We look for the share of Ba replaced by Sr at which BaO (rock salt) has a density of 5.350 g/cm³ (to within 0.040 g/cm³), using PBE in CP2K 2026.2. Runs can be performed at 0, 25, 50, 75 and 100 %, but not at any intermediate setting.

At 100 %, the first result is 4.809 g/cm³. Starting from an extreme setting, the first result came out too low. This leaves the settings on one side only, and the next run, with 75 %, yields 5.028 g/cm³.

The last step went the right way but not far enough, so we go on to 25 %, which gives 5.463 g/cm³. The results at 25 % and 75 % bracket the target. At 50 %, between the two, we obtain 5.247 g/cm³. No available setting meets the tolerance. The neighbours 25 % and 50 % bracket the target of 5.350 g/cm³, and 50 % comes closest at 5.247 g/cm³. Linear interpolation puts the target near 38 %.